This section describes a search for the strain along [100] under uniaxial stress that brings the volume per atom of NiPtGe2 (Pmc2_1) to 15.317 Å³, within a tolerance of 0.005 Å³. All runs used PBE in VASP. Only the settings -1, -0.5, 0, +0.5 and +1 % are accessible in these calculations.

The search begins at 0 %, with a result of 15.292 Å³. At this point the value is too low. It is known that stretching a crystal usually gives it more volume. Following this, we chose +1 %, which gives 15.344 Å³. A straight line through the last two runs reaches the target at about +0.48 %. The nearest available setting is +0.5 %, which gives 15.318 Å³. The result falls within the tolerance, which completes the search after three runs.